The aim here is to find, among 10 crystals of space group I-4m2 that contain oxygen, one with a heat capacity at 300 K of 17.78 J/(K·mol of atoms) to within 0.10 J/(K·mol of atoms). Each candidate gets its own PET-OMAD-S calculation in UPET 0.3.1, one after the other.

For each candidate, the volume per atom is known from calculations done before. The values are:

```
candidate,volume per atom (Å³)
Y2AsPO8,12.57
LuScP2O8,11.00
BaSrCu4O4,15.27
YScP2O8,11.21
LaYV2O8,14.23
Zn2CdO3,13.10
LuYP2O8,11.79
LuYV2O8,13.03
Lu2VAsO8,12.97
ZrHfSi2O8,10.81
```

In earlier results for crystals of space group I-4m2 that contain oxygen, those with a larger volume per atom have tended to show a higher heat capacity at 300 K, and we use that to choose the next candidate.

Our first calculation, for Lu2VAsO8, gives 19.17 J/(K·mol of atoms). To bring the value down to the target, we chose a crystal with a smaller volume per atom, namely YScP2O8 at 11.21 Å³. The result is 16.77 J/(K·mol of atoms). A linear estimate from the last two results points to a volume per atom near 11.95 Å³. The nearest remaining candidate is LuYP2O8 (11.79 Å³), which gives 17.10 J/(K·mol of atoms). The value is too low, so we went for Y2AsPO8, which has a larger volume per atom of 12.57 Å³. It gives 17.81 J/(K·mol of atoms). With that, we have found the crystal we wanted, and no further candidates need checking.